Screening crystals of space group P6/mmm for a desired density

Which of 10 crystals of space group P6/mmm has a density of 6.988 g/cm³, within 0.300 g/cm³? The density is calculated with r2SCAN in VASP, one candidate at a time. Known values of the mean atomic mass for the candidates are as follows.

```
candidate,mean atomic mass (u)
WSi2,80.00
MnB2,25.52
TaCo6Ge6,74.64
VAl2,34.97
Sb,121.76
BaPb5,195.55
ScAl2,32.97
ScCo5,56.60
SrAu2,160.52
KAu5,170.66
```

Within crystals of space group P6/mmm, earlier data show that crystals with a higher mean atomic mass mostly also have a higher density. This is used to direct the search.

The search begins with MnB2. Its density is calculated as 5.298 g/cm³. The value lies below the target. The next candidate has a higher mean atomic mass: ScCo5, at 56.60 u, which gives 7.264 g/cm³. With the target at 6.988 g/cm³, this result is close enough, and the search concludes with this crystal.